At which biaxial strain in the (110) plane does the mean nearest-neighbour distance of Ga4AsPN2 (I-42m) reach 2.128 Å, within 0.001 Å? Calculations with PBEsol in VASP answer this. Only the values 0, +1, +2 and +3 % can be sampled in the calculations.

The first run, at 0 %, gives 2.117 Å. The value so far is too low. We know that stretching a crystal usually moves its atoms apart. The next run therefore used +1 %. It gave 2.124 Å.

From a straight line through the last two points, the target lies at about +1.6 %. The run at +2 % gives 2.128 Å. This meets the target of 2.128 Å within the tolerance. The search ends.